For BaZrAl2O6 (P2_1/m), the pressure is changed until the density comes to 4.542 g/cm³, within 0.020 g/cm³. Method: PBEsol. Program: VASP. Runs are available only at 0, 1.5, 3 and 6 GPa.

First run: 3 GPa, giving 4.709 g/cm³. The value so far is too high. Since pressure raises the density, the next setting is 1.5 GPa. It gives 4.630 g/cm³. By a straight line through the last two results, the target lies near −0.2 GPa. So the next run is at 0 GPa. It gives 4.534 g/cm³. This is within the tolerance. The search ends.

The runs above are collected in the following table, oldest first.

\begin{tabular}{lr}
\hline
pressure (GPa) & density (g/cm³) \\
\hline
3 & 4.709 \\
1.5 & 4.630 \\
0 & 4.534 \\
\hline
\end{tabular}